Adjusting the biaxial strain in the (110) plane to set the maximum zone-centre phonon frequency without LO shift of FeNi (P4/mmm)

Let us ask at what biaxial strain in the (110) plane the maximum zone-centre phonon frequency without LO shift of FeNi (P4/mmm) equals 291.4 cm⁻¹, allowing a tolerance of 0.5 cm⁻¹. The answer comes from calculations with PBEsol, made in the unnamed code. For this question the available settings are 0, +0.5, +1 and +1.5 %, and the answer must be drawn from among them.

Starting at 0 %, we find 301.1 cm⁻¹. The first run used a setting at one end of the available range, and its value came out too high. Only the settings on one side of it therefore remain, and the next is +0.5 %, which gives 297.7 cm⁻¹. A linear estimate from the last two runs places the target near +1.43 %. We take the nearest available setting, +1.5 %, and obtain 291.5 cm⁻¹. That is within the tolerance, and the search stops here.